At which share of Au replaced by Ag does the entropy at 298 K of Au (fcc) come to 41.89 J/(K·mol of atoms), within 0.40 J/(K·mol of atoms)? Calculations with PET-OMAD-S, run in UPET, are used to answer this. Runs can be performed at the following settings only: 0, 25, 50, 75 and 100 %.

First, 100 % is tried, giving 40.65 J/(K·mol of atoms).

The result from the first run, made at one end of the settings, is too low. The search is thus confined to one side, and 50 % follows. The value obtained is 43.86 J/(K·mol of atoms).

A straight line through the two latest results meets the target at about 81 %. The setting 75 % is taken as nearest and gives 41.88 J/(K·mol of atoms).

With this, the target of 41.89 J/(K·mol of atoms) is matched within the tolerance. The search ends here.